### Search over strain along [001] under uniaxial stress for a set volume per atom in GaIn4P5 (Imm2)

This entry looks for the strain along [001] under uniaxial stress at which GaIn4P5 (Imm2) has a volume per atom of 25.523 Å³, within 0.010 Å³. The runs use MACE-MPA-0 in MACE. Only -3.6, -2.4, -1.2 and 0 % can be used as settings.

First run: 25.369 Å³ at −2.4 %. The last result was too low. The choice of the next setting follows from the fact that stretching a crystal usually gives it more volume. That setting is 0 %. It yields 25.526 Å³.

That is within the allowed distance from 25.523 Å³. The search is complete. By interpolation, exactly 25.523 Å³ corresponds to about −0.05 %.